### Tuning the lattice parameter c of Si3Pb (R3m) by share of Si replaced by As

This section determines the share of Si replaced by As at which the lattice parameter c of Si3Pb (R3m) reaches 20.722 Å, within 0.020 Å. The answer is obtained from PBE calculations in CP2K 2026.2. The available runs are restricted to the settings 0, 4.76, 8.33 and 16.67 %.

Starting at 16.67 %, the calculation returns 21.635 Å. Because the initial run was made at the extreme setting and its value was too high, the search could continue in one direction only. At 8.33 % the value is 20.765 Å.

The last step moved in the right direction but not far enough. The next run, at 4.76 %, goes further and gives 20.659 Å. No available setting reproduces the target of 20.722 Å within the tolerance. It lies between the results for the neighbouring settings 4.76 % and 8.33 %, of which 8.33 % is closer, with 20.765 Å. Linear interpolation between the two gives about 6.9 %.